## Solution: choosing among crystals that contain aluminium by minimum direct gap

The task is to find, among 12 crystals that contain aluminium, a crystal whose minimum direct gap is 4.8 eV to within 0.2 eV. The minimum direct gap is computed with PBE in CP2K 2026.2, one crystal after another. Each crystal structure was first relaxed with LDA, and the calculations started from these geometries.

For each candidate we already have the mean atomic mass, which is shown here.

```
candidate	mean atomic mass (u)
ScAlN2 (C2/m)	25
AlIn3O6 (R3)	47
AlGa2InAs4 (Cm)	73
Sr2NbAlO6 (P4/mmm)	39
YSc2AlO6 (R3)	30
LuScAl2O6 (I-42m)	37
Al2Ga2In3P7 (R3m)	54
NbAlO4 (P-4m2)	31
ScAlO3 (R3c)	24
AlIn2AsP2 (Imm2)	66
AlGaIn4N6 (P3m1)	53
LaLuAl2O6 (I-42m)	46
```

In earlier work on crystals that contain aluminium, crystals with a higher mean atomic mass mostly had a smaller minimum direct gap. We rely on this trend, within crystals that contain aluminium, to pick the next candidate.

Starting with AlIn2AsP2, we find a minimum direct gap of 1.2 eV.

With the value too low, the next choice is NbAlO4, which has a lower mean atomic mass of 31 u and gives 2.2 eV.

The result is below target, so ScAlO3, with a lower mean atomic mass of 24 u, is next. It gives 4.9 eV.

The search ends here, since this is the crystal we wanted.